This search finds the biaxial strain in the (0001) plane that brings the minimum direct gap of Na2SO (P31m) to 1.59 eV, with a tolerance of 0.01 eV. All runs were done with PBE in GPAW 26.7.0. Keep in mind that the calculations are available at -2, -1, 0, +1 and +2 % and at no other settings.

We start at 0 %. This gives 1.55 eV.

Since the value is too low and one run says nothing about direction, we add a run at +1 %, which yields 1.59 eV. This falls inside the tolerance, so no further runs are needed. In total the search took two runs.